This section describes a search: at which biaxial strain in the (100) plane does the band gap of TaO2F (P4_2/mmc) come to 4.465 eV, within 0.006 eV? The calculations were done with GLLB-SC, using GPAW. All structures used here were first relaxed with PBEsol. Keep in mind that calculations can be run only at -2.4, -1.6, -0.8 and 0 %, so the answer has to be one of these settings.

The first run, at 0 %, gives 4.422 eV. Because the first run already sat at the end of the range and came out too low, every remaining setting lies on one side of it. We therefore continued with −1.6 % and obtained 4.507 eV. Following a straight line through the last two runs leads to roughly −0.81 %. The closest available setting, −0.8 %, yields 4.466 eV. The result lies within the tolerance, which completes the search after three runs.